Finding the strain along [001] under uniaxial stress that gives W2MoO9 (Cmmm) a chosen density

Calculations with SevenNet-0, run in SevenNet 0.13.0, can tell us at which strain along [001] under uniaxial stress the density of W2MoO9 (Cmmm) comes to 5.744 g/cm³, within a tolerance of 0.010 g/cm³. The calculations can only be carried out at a fixed set of settings, namely -1.5, 0, +1.5 and +3 %.

The first run, at 0 %, gives 5.854 g/cm³. It is known that stretching a crystal usually lowers its density. Because the result obtained so far is too high, the next run uses +1.5 %, and it yields 5.779 g/cm³. The result has moved toward the target but has not reached it, so we continue to +3 % and get 5.705 g/cm³. The target of 5.744 g/cm³ falls in the gap between two neighbouring settings, +1.5 % and +3 %. Both results stay outside the tolerance, so no setting qualifies. The best available is +1.5 %, giving 5.779 g/cm³, while a straight-line estimate between the two points to about +2.2 %.